Target: an effective electron mass of 0.14 mₑ, within 0.02 mₑ. Candidates: 13 crystals of space group P3m1. Each is calculated in turn with r2SCAN in GPAW. Earlier calculations give the minimum direct gap of each candidate:

```
candidate,minimum direct gap (eV)
CaZn5O6,1.23
MgCd2HgS4,1.23
MgZn3O4,1.68
Pb2SbBr,0.75
AlGa3Sb4,0.50
NaAgCl2,2.55
Zn5HgTe3S3,0.51
MgCdHgTe3,0.79
HfSi2C3,0.84
AlGa2As2P,1.56
BePbS2,1.29
Al3P2N,0.60
HfSi3O8,5.08
```

Earlier results for crystals of space group P3m1 show that a larger minimum direct gap mostly goes with a larger effective electron mass. This guides the choice.

1. Run 1 is MgCdHgTe3. Its effective electron mass comes out as 0.08 mₑ.
2. Too low. Next is a crystal with a larger minimum direct gap, MgCd2HgS4 at 1.23 eV. Result: 0.15 mₑ.

This crystal meets the target. Done.